At which strain along [1-100] under uniaxial stress does the volume per atom of Ni2SeS (P-6m2) reach 14.513 Å³, within 0.004 Å³? I answer this with PBE calculations in VASP. You can choose among 0, +1, +2 and +3 %, since these are the settings at which runs can be done.

I begin with 0 %, which yields 14.461 Å³.
The value so far is too low. Since stretching a crystal usually gives it more volume, I know which side to search on, and I try +1 % next. It gives 14.487 Å³.
By a straight line through the two most recent points, the target lies at about +2.0 %. At +2 %, the closest setting I can use, I get 14.513 Å³.
This meets the target of 14.513 Å³ within the tolerance, and the search stops.